Using MEAM in LAMMPS 22 Jul 2025, we look for the biaxial strain in the (001) plane that brings the mean nearest-neighbour distance of MnFe2Ni5 (C222) to 2.4511 Å, within 0.0020 Å. We treat the settings as a discrete list: 0, +1, +2 and +3 %. A run at any value outside this list is not possible.

We start with +1 % and obtain 2.4823 Å. The value lies above the target. A single run gives no direction, so we add a second run at +2 %, which gives 2.4664 Å. We fit a straight line to the last two runs and read off about +3.0 %. The run at +3 %, nearest to that, gives 2.4522 Å. That value lies close enough to the target, 2.4511 Å, and we stop after three runs.